The Young's modulus of CaF2 (fluorite) as a function of share of Ca replaced by Pb: locating a target value

The aim here is to find the share of Ca replaced by Pb at which the Young's modulus of CaF2 (fluorite) comes to 82.09 GPa, within 2.00 GPa. Each step is a PBEsol calculation run in VASP. Calculations are available only at 0, 25, 50, 75 and 100 %, so the answer has to be one of these settings.

A first calculation at 0 % yields 108.91 GPa.
Too high at the outermost setting: the remaining candidates all lie on one side. Moving to 25 %, we obtain 92.61 GPa.
The linear estimate from the last two runs is about 41 %. The nearest setting we can use is 50 %, giving 82.61 GPa.
This is within the tolerance, so the search ends here.